Among 15 crystals that contain niobium we look for a crystal whose formation energy is -2.867 eV/atom to within 0.100 eV/atom. Each candidate is calculated separately with r2SCAN, using the unnamed code. The search is guided by the mean atomic mass, which is known for all candidates:

```
candidate  structure  mean atomic mass (u)
Ta3NbSe8        C2/m                   106
NbW2CN2         Amm2                    83
NbAl2Ir        I-4m2                    85
NbWMo2         F-43m                   117
NbAu2         I4/mmm                   162
NbPd3         I4/mmm                   103
Ti2NbMoN4       Cmmm                    43
NbPt3       P6_3/mmc                   170
TiNbAl2       I4/mmm                    49
Nb2WCN2        P-6m2                    68
HfTi2NbO8       Cmmm                    41
HfNb3N4       I4/mmm                    64
NbCuRhRu        P4mm                    90
NbMoAs4         P2/m                    81
Nb2O5           P2/m                    38
```

Among crystals that contain niobium, earlier results show a common trend: the higher the mean atomic mass, the higher the formation energy, in most cases. This trend directs the search. The search begins with NbMoAs4, and the result is -0.438 eV/atom. The last value is too high. Choosing a lower mean atomic mass leads to Nb2O5, with a mean atomic mass of 38 u, which gives -2.862 eV/atom. In total two runs were needed, and the crystal found is Nb2O5, with -2.862 eV/atom.